### Finding the share of Pd replaced by Au that gives Pd (fcc) the wanted volume per atom

Goal: find the share of Pd replaced by Au at which the volume per atom of Pd (fcc) is 17.533 Å³, give or take 0.100 Å³. The calculations are done with r2SCAN in the unnamed code. Only a fixed set of settings is available for runs, namely 0, 25, 50, 75 and 100 %.

The first run, at 25 %, gives 15.536 Å³. The value is too low, but one run does not show the direction. We try 0 % next and get 14.914 Å³. That moved away from the target, so we switch to the other side and try 75 %. The result is 16.825 Å³. Going further in the same direction, the run at 100 % gives 17.558 Å³. That lands within the tolerance, so we are done after four runs. If we interpolate between the runs, the value would be exactly 17.533 Å³ at about 99.1 %.